### The biaxial strain in the (001) plane required for a given in-plane stress of Ge7Sn (Pmm2)

The aim is to establish the biaxial strain in the (001) plane for which the in-plane stress of Ge7Sn (Pmm2) lies within 0.200 GPa of 1.690 GPa. To this end, runs at several settings were made with PET-OMat-S in UPET. Calculations can be performed only at the following settings: -1.6, -0.8, +0.8 and +1.6 %.

At -1.6 %, the starting point, the result is -2.018 GPa.

The value obtained so far is too low. Since more stretching needs more tensile stress, the next run is made at +0.8 %, which gives 0.897 GPa.

Drawing a straight line through the two most recent results, one expects the target at roughly +1.45 %. At +1.6 %, the nearest setting to this, the value is 1.777 GPa.

This value lies within the tolerance, so no further runs are needed.

A complete list of the runs, arranged in the order in which they were made, is given below.

| strain (%) | in-plane stress (GPa) |
|---|---|
| -1.6 | -2.018 |
| 0.8 | 0.897 |
| 1.6 | 1.777 |